Which biaxial strain in the (0001) plane gives HfSnSe2S2 (P-3m1) a density of 6.02 g/cm³, to a tolerance of 0.01 g/cm³? Runs with PET-MAD-S 1.6+D3(BJ) in UPET settle the question. The available runs are limited to the settings -1.5, -1, -0.5 and 0 %.

Starting at 0 %, one obtains 5.97 g/cm³. Given that stretching a crystal usually lowers its density, a value that is too low points towards -1 %. The run at that setting gives 6.07 g/cm³. A straight line through the last two runs reaches the target at about -0.50 %. The nearest available setting, -0.5 %, gives 6.02 g/cm³. The result meets the target within the tolerance, and the search stops here, after three runs.